This search finds the biaxial strain in the (0001) plane for which YSc2InO6 (R3) reaches a band gap of 4.23 eV, with a tolerance of 0.01 eV. Runs use r2SCAN in VASP 6.6.1. Calculations can be set up at 0, +0.5, +1 and +1.5 % and at no other settings.

Run 1 is at +1.5 %: 4.02 eV.

The opening run at the end of the available range fell short of the target. With one side excluded, +0.5 % is tried next. It gives 4.23 eV.

The result lies within the tolerance, and no further runs are needed.